# Which share of Ge replaced by Pb brings the formation energy of ScTaGe4 (F222) to its target value

Our aim was to locate the share of Ge replaced by Pb at which ScTaGe4 (F222) has a formation energy of -0.299 eV/atom, allowing a deviation of 0.030 eV/atom, and we did this through a series of PBE calculations in CP2K 2026.2. Our runs are restricted to 0, 25, 50, 75 and 100 %, which means any answer must come from among these points.

At 75 %, the first calculation returned 0.157 eV/atom. That was higher than wanted, but one run could not show which way to go, so we probed at 100 % as well and found 0.208 eV/atom.

Since the previous step led away from the target, the next run was placed on the opposite side, at 25 %, giving -0.076 eV/atom. Since the previous step moved the right way without reaching the target, the next run was placed further on, at 0 %, giving -0.311 eV/atom. This lies within the tolerance, so the search ended here after four runs.